## Matching a desired elastic constant C12 within a set of crystals of four elements

Suppose we need a crystal with an elastic constant C12 of 42.8 GPa, within 4.0 GPa, from a set of 11 crystals of four elements. Calculations with PBEsol in VASP are done for one candidate after another. The table below lists the volume per atom of each candidate, taken from earlier calculations.

| candidate | structure | volume per atom (Å³) |
|---|---|---|
| Cs2Cd2Br3F3 | R-3m | 25.062 |
| Ca2NiWO6 | Fm-3m | 11.567 |
| KLiMgTe2 | I-4m2 | 30.068 |
| SrMg2ZnIn | I4mm | 25.359 |
| YAl2GaN4 | P-42m | 12.378 |
| CdHgTeS | P4/mmm | 23.872 |
| Zn3HgSe2S2 | P3m1 | 22.314 |
| MnCoRhGe | F-43m | 12.501 |
| Ca4SbPO | I4mm | 23.326 |
| Al2GaSb2P | P3m1 | 25.932 |
| K2Be2BiAs | P-6m2 | 25.628 |

For crystals of four elements, a larger volume per atom mostly goes with a lower elastic constant C12, as earlier results show. We use this to choose among the candidates.

We begin with K2Be2BiAs, which gives 28.2 GPa. Since the result is too low, we move to CdHgTeS, whose volume per atom of 23.872 Å³ is smaller. Its result is 60.3 GPa. Following a straight line through the previous two results leads to a volume per atom of about 24.829 Å³, so the next candidate is Cs2Cd2Br3F3, at 25.062 Å³. It gives 28.8 GPa. Here the search comes to an end without success. According to the guiding rule and the values computed so far, the wanted crystal should have a volume per atom from 23.872 Å³ to 25.062 Å³, but no untried candidate lies in that range. The nearest result was that of Cs2Cd2Br3F3, 28.8 GPa.